Which of the crystals of two elements had the wanted Fermi velocity

To find which of 9 crystals of two elements reached a Fermi velocity of 9.4 ×10⁵ m/s, within 0.1 ×10⁵ m/s, candidates were calculated singly with PBEsol+D3(BJ) in Quantum ESPRESSO. The calculations started from structures that had already been relaxed with PBEsol.

The table gives the mean atomic mass of each candidate, known in advance.

```
candidate,mean atomic mass (u)
In2Au (antifluorite),142
LiCu2 (CdI2 type),45
SnAs (rock salt),97
LiAu2 (CdI2 type),134
LiAg2 (CdI2 type),74
CuO (P4_2/mmc),40
AuSn (NiAs type),158
Ag3Au (Cu3Au type),130
LiIn2 (CdI2 type),79
```

Earlier results for crystals of two elements showed that those with a higher mean atomic mass mostly had a higher Fermi velocity, and this guided the choice. First came LiIn2, and its Fermi velocity turned out to be 9.6 ×10⁵ m/s. With the result too high, the next pick was LiAg2, whose mean atomic mass was lower at 74 u. It gave 11.2 ×10⁵ m/s. The result for LiAg2 moved away from the target, against the rule of thumb, so the mean atomic mass was not all that counted. The search went on. With the result too high, the next pick was LiCu2, whose mean atomic mass was lower at 45 u. It gave 9.4 ×10⁵ m/s. LiCu2 met the target with 9.4 ×10⁵ m/s, after three runs.